Adjusting the share of Ga replaced by In to set the Young's modulus of GaAs (zinc blende)

Calculations with MACE-MPA-0 in MACE were made to find at which share of Ga replaced by In the Young's modulus of GaAs (zinc blende) would come to 64.08 GPa, with a tolerance of 0.70 GPa. Only the settings 0, 25, 50, 75 and 100 % were open to calculation.

Starting at 75 %, the calculation gave 60.05 GPa. The value was too low. Since one run alone did not indicate the direction, a second one followed at 25 %, giving 66.13 GPa.

A straight line through the last two runs reached the target at about 42 %. The nearest available setting was 50 %, which gave 64.31 GPa. The result was therefore close enough to the target of 64.08 GPa, and no further runs were made.